For Si (P6_3/mmc), the question is which pressure brings the lattice parameter c to 6.28 Å, within 0.01 Å. This is answered by calculations with PBEsol in Quantum ESPRESSO 7.5. Runs are limited to 0, 2, 4 and 8 GPa, and no intermediate settings are available.

The first run, at 0 GPa, gives 6.32 Å.

Physically, pressure usually shortens the lattice parameters. As the value so far is too high, the next run was made with 2 GPa, which yields 6.28 Å.

The target value is thus reached within the tolerance, and the search ends at this point.